We look for the pressure that brings the lattice parameter b of TaVO4 (Cmmm) to 6.60 Å, to within 0.01 Å, with PBEsol calculations run in VASP. Runs can be done only at 0, 5, 10, 15 and 20 GPa.

The first run, at 15 GPa, gives 6.51 Å. The value so far is too low. Since pressure usually shortens the lattice parameters, the next setting is 5 GPa, which gives 6.60 Å. That meets the target 6.60 Å within the tolerance. Search complete after two runs.